We wanted to find the biaxial strain in the (10-10) plane at which the volume per atom of CaZn2P2 (P-3m1) came to 19.32 Å³, within 0.08 Å³, and answered this with PBEsol calculations in GPAW 26.7.0. Only -3, -1.5, 0, +1.5 and +3 % were open to calculation, so the answer had to be chosen from among these values.

The search started with a run at 0 %, which gave 18.53 Å³. Given a value that was too low, and given that stretching a crystal usually gives it more volume, the search moved to +1.5 %. The calculation returned 18.95 Å³.

A straight line through the last two runs reached the target at about +2.8 %. The nearest available setting was +3 %, which gave 19.38 Å³. The result was close enough to 19.32 Å³, within the tolerance, and the search stopped here.